Aim: find the strain along [001] under uniaxial stress at which the uniaxial stress of Si4Ge3SnC2 (Cm) reaches 1.9 GPa, within 0.4 GPa. Calculations with PET-OMat-S in UPET answer this. Runs are possible only at -2, -1, +1 and +2 %.

At +2 %, the first run gives 3.6 GPa.

The value is too high. We know that more stretching needs more tensile stress. So we move to +1 %. The result is 1.8 GPa.

The target 1.9 GPa is met within the tolerance. The search ends here.